To find the pressure at which the maximum zone-centre phonon frequency without LO shift of LiMg (CsCl type) comes to 340 cm⁻¹ within 3 cm⁻¹, we ran PBE calculations in ABINIT 10.8.3. Runs were only possible at 0, 1.5, 3 and 6 GPa.

The search began at 0 GPa. The result was 320 cm⁻¹. After the first run at the end of the range gave too low a value, the only settings left were on one side of it. We ran 3 GPa next. The result was 357 cm⁻¹. The last two runs, joined by a straight line, pointed to about 1.6 GPa. The next run was at 1.5 GPa, the nearest available setting, and gave 340 cm⁻¹. The run at 1.5 GPa gave 340 cm⁻¹, which met the target of 340 cm⁻¹. The search took three runs.

All runs described above are listed below in the order in which they were made.

```
pressure (GPa)  max. phonon at Γ, no LO shift (cm⁻¹)
0                                                320
3                                                357
1.5                                              340
```